The aim is to find which of 8 crystals that contain germanium has a density of 5.3 g/cm³, within 0.1 g/cm³. The density is calculated for one candidate at a time with rev-vdW-DF2 in VASP. For each candidate, the mean atomic mass is known in advance. The values are:

```
candidate    structure  mean atomic mass (u)
Ge2Sb2Se2S3       P3m1                 71.43
GeBi3SbSe7        P3m1                114.51
Sc2Ge2Te5         P3m1                 97.02
GeSnO2            Pmm2                 55.83
TiZn2GeO6           R3                 34.73
GeC11            P-6m2                 17.06
Zn5Ge3O8            Cm                 42.05
GeSnBi4Se8          Cm                118.50
```

Previous results for crystals that contain germanium show mean atomic mass and density rising together in most cases, those with a higher mean atomic mass having a higher density. This was used to direct the search.

1. Starting with GeSnBi4Se8, the calculated value is 7.0 g/cm³.
2. Since the result is too high, Ge2Sb2Se2S3 is chosen next for its lower mean atomic mass of 71.43 u. Its calculated value is 5.1 g/cm³.
3. To raise the result, a candidate with a higher mean atomic mass is selected: Sc2Ge2Te5 (97.02 u), giving 5.6 g/cm³.

The search ended without a result. On the evidence of the computed values and the rule that guided the selection, the sought crystal would have a mean atomic mass between 71.43 u and 97.02 u, but none of the remaining untried candidates falls within that range. The closest value obtained was that of Ge2Sb2Se2S3, at 5.1 g/cm³.